# Selection of crystals that contain niobium by band gap

To find which of 15 crystals that contain niobium came to a band gap of 1.186 eV, within 0.200 eV, candidates were calculated singly in VASP with HSE06. Before these calculations, all structures had been relaxed with PBEsol. Below, the already known mean atomic mass is listed for every candidate.

| candidate | structure | mean atomic mass (u) |
|---|---|---|
| Li2TaNbO6 | R-3 | 38.37 |
| MgNb2O6 | P4_2/mnm | 34.01 |
| NbPO5 | Pnma | 29.12 |
| KNaTaNbO6 | Pmmm | 43.19 |
| ScNbF8 | Amm2 | 28.98 |
| NbN | rock salt | 53.46 |
| Y2TaNbO8 | P1 | 48.30 |
| NbPb2SbTe6 | P-3m1 | 139.47 |
| Ca2ScNbO6 | P4/mmm | 31.40 |
| Li2TaNbSe6 | P4/m | 76.16 |
| Sr2NbBiO6 | Pmm2 | 57.31 |
| LiNbCl6 | R-3 | 39.07 |
| Ti2NbVO8 | Pmmm | 30.63 |
| NbAlF8 | Amm2 | 27.19 |
| NbFeSb | half-Heusler | 90.17 |

For crystals that contain niobium, earlier results indicated that the band gap was mostly smaller where the mean atomic mass was higher. This rule guided the search. The search began with Y2TaNbO8, which gave 4.237 eV. The result was too high, so a crystal with a higher mean atomic mass was taken next: NbFeSb, whose mean atomic mass is 90.17 u. It gave 1.271 eV. The search ended here, since this was the crystal that had been sought.